The target was a work function of 4.221 eV, within 0.060 eV. The candidates were 10 films with (11-20) faces. I calculated one at a time, with PBEsol in GPAW 26.7.0.

From earlier calculations, the candidates have the following mean nearest-neighbour distances.

```
candidate          crystal structure                    film  mean nearest-neighbour distance (Å)
Mn2Co2SiGe(11-20)              P-6m2                   4.0 Å                                2.427
Nb2AlC(11-20)               P6_3/mmc                   6.2 Å                                2.246
ScHfSi(11-20)               P6_3/mmc                   4.7 Å                                2.828
RuMo(11-20)                  WC type                   9.6 Å                                2.584
SrCaSi4(11-20)                     –  8 Å, Sr at the surface                                2.615
GaBSbAs(11-20)                   R3m                   5.8 Å                                2.197
GeSiC2(11-20)                    R3m                   4.7 Å                                1.669
Al3NiPt(11-20)                  P3m1                   4.1 Å                                2.472
VReB4(11-20)                   P-6m2                   7.1 Å                                1.860
RhRu(11-20)                  WC type                   6.7 Å                                2.569
```

For films with (11-20) faces, earlier results show a clear trend. A larger mean nearest-neighbour distance usually means a smaller work function. So I picked candidates with that in mind.

1. The first run was for Al3NiPt(11-20). It gave a work function of 4.760 eV.
2. Too high. Next was ScHfSi(11-20), with a larger mean nearest-neighbour distance of 2.828 Å. The result was 3.295 eV.
3. Drawing a straight line through the last two points gives a mean nearest-neighbour distance of roughly 2.603 Å. SrCaSi4(11-20), at 2.615 Å, is the nearest one left. It gave 3.362 eV.
4. The result was below the target. So I went to a smaller mean nearest-neighbour distance and chose RhRu(11-20) (2.569 Å). That gave 4.560 eV.
5. That is too high, so I picked a crystal with a larger mean nearest-neighbour distance: RuMo(11-20), at 2.584 Å. It gave 4.340 eV.

I stopped the search after five runs. We were aiming at 4.221 eV, and the crystal did not turn up. From the results and the search rule, its mean nearest-neighbour distance should be between 2.584 Å and 2.615 Å. There is no untried candidate in that range. The nearest result was for RuMo(11-20), at 4.340 eV.